Searching crystals that contain indium for a target bulk modulus

Among 9 crystals that contain indium, one with a bulk modulus of 168 GPa is sought. The tolerance is 5 GPa. Candidates are calculated one after the other with MACE-MPA-0 in MACE 0.3.16. Earlier calculations give the mean nearest-neighbour distance of each candidate. The table lists them.

```json
[
  {"candidate": "LuScIn2O6", "structure": "P-3m1", "mean nearest-neighbour distance (Å)": 2.1415},
  {"candidate": "Sc3In2N5", "structure": "I4/mmm", "mean nearest-neighbour distance (Å)": 2.2516},
  {"candidate": "Hf3InN4", "structure": "Pm-3m", "mean nearest-neighbour distance (Å)": 2.2861},
  {"candidate": "LuAl2InO6", "structure": "R3", "mean nearest-neighbour distance (Å)": 1.9529},
  {"candidate": "In3BiAsP", "structure": "Imm2", "mean nearest-neighbour distance (Å)": 2.6968},
  {"candidate": "Ga2In2Sb3P", "structure": "Cm", "mean nearest-neighbour distance (Å)": 2.6033},
  {"candidate": "GaIn2As2P", "structure": "P3m1", "mean nearest-neighbour distance (Å)": 2.5476},
  {"candidate": "GaIn2As2P", "structure": "Cm", "mean nearest-neighbour distance (Å)": 2.5147},
  {"candidate": "In2CS", "structure": "R3m", "mean nearest-neighbour distance (Å)": 2.2792}
]
```

The candidates are crystals that contain indium. For such crystals that contain indium, earlier results link a larger mean nearest-neighbour distance with a lower bulk modulus in most cases. The choice relies on this link. Ga2In2Sb3P is calculated first. Its bulk modulus is 46 GPa. The value falls short. A smaller mean nearest-neighbour distance should help. Sc3In2N5 has 2.2516 Å and gives 170 GPa. It matches the target of 168 GPa. The search stops after two runs.